## Target transverse speed of sound within crystals of space group Fm-3m

Task: among 10 crystals of space group Fm-3m, find one with a transverse speed of sound of 1.2 km/s to within 0.1 km/s. Candidates are calculated one after another with PBE in the unnamed code.

The table below gives the mean nearest-neighbour distance of each candidate, taken from earlier calculations.

\begin{tabular}{lr}
\hline
candidate & mean nearest-neighbour distance (Å) \\
\hline
CaLaFe2O6 & 2.07 \\
BaCaRu2O6 & 2.15 \\
Sr2HfFeO6 & 2.09 \\
Cs2NaMoF6 & 2.34 \\
AgAu7 & 2.94 \\
TaMo3 & 2.77 \\
CaLaTi2O6 & 2.12 \\
KSn2BiO6 & 2.22 \\
BaSrTi2O6 & 2.15 \\
Ti6AgAu & 2.89 \\
\hline
\end{tabular}

Among crystals of space group Fm-3m, a larger mean nearest-neighbour distance mostly goes with a lower transverse speed of sound in earlier results. We use that to guide the choice.

We started with Sr2HfFeO6. Its transverse speed of sound comes out at 3.8 km/s.

The last result is above the target, so the search moves to a larger mean nearest-neighbour distance. Ti6AgAu, with 2.89 Å, gives 1.6 km/s.

Too high, so we chose AgAu7, with a larger mean nearest-neighbour distance of 2.94 Å. It gives 1.2 km/s.

That settles it: this is the crystal we were looking for.